### The longitudinal speed of sound of crystals that contain aluminium: selection of a crystal with the wanted value

The longitudinal speed of sound is calculated with PBEsol in the unnamed code for one candidate at a time, until one of 14 crystals that contain aluminium gives 7.98 km/s within 0.10 km/s. The following table gives the mean atomic mass of each candidate, known in advance.

```
candidate	mean atomic mass (u)
Al4Ga2Sb3AsP2 (Pm)	62
Sc4AlRu3 (Im-3m)	64
ZnAlSbSe (R3m)	73
AlP (zinc blende)	29
Na2AlGaS4 (I-4)	34
Ti4AlInC2 (P-6m2)	45
ScAl5N6 (P3m1)	22
AlWCN (P3m1)	59
Hf2AlSi2 (Immm)	88
Al2GaCu3S6 (C2/m)	42
ScHfAl (P4/nmm)	83
Al3GaIn2P6 (P31m)	47
AlInB2P4 (Amm2)	36
Al2GaAg3O6 (C2/m)	45
```

In choosing among the candidates, use is made of the observation that, for crystals that contain aluminium, a higher mean atomic mass mostly goes with a lower longitudinal speed of sound.

1. First, AlInB2P4 is calculated. Its longitudinal speed of sound is 7.32 km/s.
2. Too low. A lower mean atomic mass is chosen next, that of AlP (29 u), which yields 7.93 km/s.

This crystal is therefore the one that was sought, and the search ends.